Which of 11 crystals that contain palladium has a maximum zone-centre phonon frequency without LO shift of 321.90 cm⁻¹, within 8.00 cm⁻¹, is settled here by calculating the candidates one after another with MACE-MPA-0 in MACE.

Listed below is the mean atomic mass of each candidate, which is already known.

| candidate | mean atomic mass (u) |
|---|---|
| AgAuPd2Sn2 (P3m1) | 126 |
| NiPd2PtSi4 (P4mm) | 72 |
| Ti2ZnPd (P4/mmm) | 67 |
| PdIr3SiGe3 (Pm) | 116 |
| AuPd2SnSb (P3m1) | 130 |
| Fe3Ni2Pd4Si3 (P-3m1) | 66 |
| La4CoPdO8 (C2/m) | 61 |
| Co4PdPt5 (P4/m) | 132 |
| Ni8Pd3Pt (C2/m) | 82 |
| NiPdRu2Si4 (Pm) | 60 |
| NiPd2RuGe2 (P-4m2) | 86 |

For crystals that contain palladium, earlier results indicate that a higher mean atomic mass usually comes with a lower maximum zone-centre phonon frequency without LO shift. The search uses this as a guide. The first candidate is Ni8Pd3Pt, with a maximum zone-centre phonon frequency without LO shift of 251.42 cm⁻¹. Next comes Ti2ZnPd, chosen for its lower mean atomic mass of 67 u because the last result was too low, and it yields 211.12 cm⁻¹. Contrary to expectation, the value for Ti2ZnPd moves away from the target. Clearly mean atomic mass is not the only factor, and the search continues. Next comes NiPdRu2Si4, chosen for its lower mean atomic mass of 60 u because the last result was too low, and it yields 375.55 cm⁻¹. A straight line through the last two results puts the target at a mean atomic mass of about 62 u. Of the candidates left, La4CoPdO8 comes nearest at 61 u, and it gives 699.53 cm⁻¹. With La4CoPdO8, the result departs from the target rather than approaching it, so mean atomic mass does not account for everything. The search proceeds. Since the value is too high, a crystal with a higher mean atomic mass is chosen next. This is Fe3Ni2Pd4Si3, with 66 u, and it gives 321.93 cm⁻¹. The tolerance is satisfied, which identifies this crystal as the one the search was looking for.